### Determination of the strain along [010] under uniaxial stress that yields a prescribed density in MgZn6O7 (C2/m)

For MgZn6O7 (C2/m), the strain along [010] under uniaxial stress giving a density of 6.29 g/cm³ within 0.01 g/cm³ is searched for, using MACE-MPA-0+D3(BJ) as implemented in MACE. The settings considered here are restricted to -2.4, -1.2, 0, +1.2 and +2.4 %.

The first run, at −2.4 %, yields 6.41 g/cm³. It is known that stretching a crystal usually lowers its density. With the current value too high, the calculation was therefore repeated at −1.2 %, which yielded 6.38 g/cm³.

From a straight line through the two most recent results, the target is expected at about +2.4 %. The run is made at +2.4 %, the nearest available setting, and gives 6.29 g/cm³. With this value, the target of 6.29 g/cm³ is met within the tolerance, so the search was ended after three runs.